We search 10 crystals of space group Imm2 that contain tungsten for a formation energy of −0.239 eV/atom, within 0.020 eV/atom, calculating one candidate at a time with PBEsol in GPAW.

The table below collects the mean nearest-neighbour distance of each candidate, as earlier calculations give it.

```
candidate  mean nearest-neighbour distance (Å)
ZrHfW2Mo2                                 2.81
WMoC2                                     2.18
TaW3Si7Ge                                 2.62
HfTa3WC5                                  2.21
W4SiGe7                                   2.65
NiPtW                                     2.63
Hf3TaWC5                                  2.24
ZrHfRe2W2                                 2.79
NbW3Si7Ge                                 2.62
VW3Si7Ge                                  2.57
```

We lean on a trend from earlier results. In crystals of space group Imm2 that contain tungsten, the ones with a larger mean nearest-neighbour distance mostly show a higher formation energy, and that tells us where to look.

The first candidate is W4SiGe7, which gives −0.083 eV/atom. That is too high, so we pick a crystal with a smaller mean nearest-neighbour distance: VW3Si7Ge, at 2.57 Å, which gives −0.410 eV/atom. Since we're below the target, we try TaW3Si7Ge, with its larger mean nearest-neighbour distance of 2.62 Å. It gives −0.399 eV/atom. The result is below the target, so we go for a larger mean nearest-neighbour distance. With NiPtW, at 2.63 Å, we get −0.248 eV/atom. This crystal meets −0.239 eV/atom, and we need to look no further.